For RuO2 (rutile), the biaxial strain in the (001) plane is varied until the calculated volume per atom equals 10.136 Å³ within 0.020 Å³. All runs use PET-OMAD-S in UPET. Calculations are available only at the settings -3.6, -2.4, -1.2 and 0 %.

A first calculation at 0 % gives a value of 10.292 Å³.

At this stage the value was too high. It is known that stretching a crystal usually gives it more volume. The search therefore turned to -1.2 %, and the result was 10.129 Å³.

The result falls within the tolerance, which ends the search after two runs.